Selection of films that contain selenium by ionisation energy

This search looked among 8 films that contain selenium for one with an ionisation energy of 5.428 eV, within 0.030 eV. Candidates were calculated one after another using PBEsol in VASP 6.6.1.

The band gap of each candidate was known from earlier calculations and is listed below.

```
candidate          crystal structure                   film  band gap (eV)
Sn5Te4Se(11-20)                 R-3m                  4.4 Å           0.84
Pb3Te2Se(001)                   Immm                 13.4 Å           0.31
Zn4CdSe4S(100)                  Imm2                  4.0 Å           2.35
Sb4Te5Se(010)                   C2/m                  8.5 Å           0.59
Cd2SnTeSe2(11-20)               P3m1                  4.2 Å           1.92
Ge4SnTe4Se(11-20)                R3m                  6.3 Å           0.40
Ga10Hg5Se6S4(010)                  –  9 Å, S at the surface           0.92
Tl2BiSbSe4(010)                 C2/m                  4.2 Å           1.54
```

Candidates were chosen using a trend seen in earlier results for films that contain selenium, where a larger band gap mostly came with a higher ionisation energy.

1. The first candidate was Zn4CdSe4S(100), with an ionisation energy of 5.825 eV.
2. This was too high, so a crystal with a smaller band gap came next: Tl2BiSbSe4(010), with a band gap of 1.54 eV. It gave 4.864 eV.
3. The straight line through the two latest results met the target at a band gap of about 2.02 eV, and Cd2SnTeSe2(11-20), at 1.92 eV, was the nearest candidate left. It gave 5.338 eV.

No crystal was found. Over three runs, the computed values, together with the search rule, narrowed the expected band gap to the range from 1.92 eV to 2.35 eV. No untried candidate lay in this range. The closest computed value was 5.338 eV, for Cd2SnTeSe2(11-20).